Goal for Zn2TeSe (R3m): find the biaxial strain in the (0001) plane that gives a mean nearest-neighbour distance of 2.4959 Å, to within 0.0020 Å. Runs are done in UPET at the PET-MAD-S 1.6 level. Calculations are limited to -2.4, -1.2, 0, +1.2 and +2.4 %.

At 0 % the result is 2.5157 Å. So far the value is too high. Known from physics: stretching a crystal usually moves its atoms apart. Next run uses −2.4 % and gives 2.4958 Å. Target reached, and the search ends after two runs. Exactly 2.4959 Å lies at about −2.39 % by interpolation between runs.